For GaIn3Se3S (P3m1), the biaxial strain in the (0001) plane is changed until the maximum zone-centre phonon frequency without LO shift is 299.86 cm⁻¹, within 1.00 cm⁻¹. All runs are done with PBE+D3(BJ) in VASP 6.6.1. Only the values -4.5, -3, -1.5 and 0 % can be sampled in the calculations.

We start at 0 %. The result is 270.87 cm⁻¹. Run one used the outermost setting, and the value came out too low. The remaining settings are all on one side. The search moved to -3 %. This run gave 290.78 cm⁻¹. A linear estimate from the last two runs puts the target near -4.4 %. The closest setting is -4.5 %. It gives 300.17 cm⁻¹. This meets the target of 299.86 cm⁻¹ within the tolerance. The search ends.